Searching crystals that contain bismuth for a target Young's modulus

The question is which of 12 crystals that contain bismuth has a Young's modulus of 34 GPa within 3 GPa. To answer it, we calculate the Young's modulus with MACE-MPA-0 in MACE, taking the candidates one by one.

From earlier calculations we already know the mean nearest-neighbour distance of each candidate, as listed in the following table.

```
candidate      structure  mean nearest-neighbour distance (Å)
GeSnBi4Te8          C2/m                                 3.04
LiZrTiBiO6            Cm                                 1.96
K2NbBiO6              R3                                 2.17
YBiH2O4               Pm                                 1.65
Na4Ta2NbBiO12     I4/mmm                                 2.15
FeNiBi2             Cmmm                                 2.75
Al2AuBi2            C2/c                                 2.74
Ni2SnBi            P-3m1                                 2.62
CdBi2O6           Pmn2_1                                 2.16
Ga12BiSb4AsP6         Cm                                 2.45
AlInBi2             R-3m                                 3.02
YBi2ClO4          P4/mmm                                 2.42
```

For crystals that contain bismuth, earlier results suggest that the mean nearest-neighbour distance and the Young's modulus tend to move in opposite directions: a larger mean nearest-neighbour distance mostly comes with a lower Young's modulus. This helps us choose among the candidates.

1. For the first candidate, CdBi2O6, the Young's modulus comes to 117 GPa.
2. As the last result is too high, we pick Al2AuBi2, whose mean nearest-neighbour distance of 2.74 Å is larger, and find 35 GPa.

The result lies close enough to the target of 34 GPa, and this crystal is therefore the one sought.